This section finds the share of Hf replaced by Sn at which ZrHf3O8 (I-42m) has a band gap of 3.9 eV, within 0.3 eV. The runs use HSE06@PBE in GPAW 26.7.0. These calculations start from structures relaxed with PBE. The calculations cover only the settings 0, 33.3, 66.7 and 100 %.

Starting at 33.3 %, the value is 5.3 eV.

This is too high. One run does not show which way to go. So a second run is made at 0 %. It gives 6.4 eV.

A linear estimate from the last two runs puts the target near 76 %. The closest available setting is 66.7 %, which gives 4.6 eV.

By a linear estimate from the last two runs, the target lies at about 93 %. The next run is at 100 %, the closest setting. It gives 3.1 eV.

No setting meets the target of 3.9 eV. It lies between the results for 66.7 % and 100 %, which are neighbours. Both miss the tolerance. The nearest result is 4.6 eV, from 66.7 %. Linear interpolation puts the target at about 82 %.